# Crystals that contain bismuth with a prescribed mean nearest-neighbour distance

A mean nearest-neighbour distance of 2.152 Å, within 0.030 Å, is sought among 11 crystals that contain bismuth, calculating the candidates one by one with MACE-MPA-0 in MACE 0.3.16.

Each candidate's mean atomic mass, known beforehand, is given below.

| candidate | structure | mean atomic mass (u) |
|---|---|---|
| BiSb2As5Te6 | Pm | 113.8 |
| CaLiBi | half-Heusler | 85.3 |
| ZnNiBi2 | P-3m1 | 135.5 |
| RbBiS2 | R-3m | 89.6 |
| NaBiO3 | R3c | 56.0 |
| Na4Ta2NbBiO12 | I4/mmm | 47.4 |
| ZnSiBi2 | R3m | 127.9 |
| BaNaSnBiO6 | F-43m | 58.4 |
| BaNaHfBiO6 | F-43m | 64.4 |
| LaCu2BiSe2O2 | P4mm | 83.1 |
| Gd2Bi4IClO8 | I4/mmm | 90.0 |

Earlier results for crystals that contain bismuth show that those with a higher mean atomic mass mostly have a larger mean nearest-neighbour distance. The choice of candidate follows this rule. The first candidate is ZnNiBi2, with a mean nearest-neighbour distance of 2.700 Å. Since the result is too high, RbBiS2 is taken next, with its lower mean atomic mass of 89.6 u. It gives 3.001 Å. Against expectation from the mean atomic mass, the result for RbBiS2 lies further from the target. Further candidates follow. Since the result is too high, Na4Ta2NbBiO12 is taken next, with its lower mean atomic mass of 47.4 u. It gives 2.148 Å. The result meets the target of 2.152 Å within the tolerance, so this is the crystal sought.